The aim here is to find the strain along [001] under uniaxial stress for which Mg2SiGeN4 (Pc) has a transverse strain of -0.20 %, to within 0.04 %. Calculations were carried out with VASP at the PBE level. Runs are available at -1.5, -0.75, +0.75 and +1.5 % and at no other settings.

Starting at -1.5 %, we obtain 0.40 %. The value obtained so far is too high. Since a crystal that is stretched in one direction usually shrinks across it, the next run was made at -0.75 %, which gives 0.20 %. The last two values, joined by a straight line, point to about +0.75 %. Since +0.75 % is the closest available setting, it was used next and gives -0.19 %. This lies within the tolerance, and the search ends here.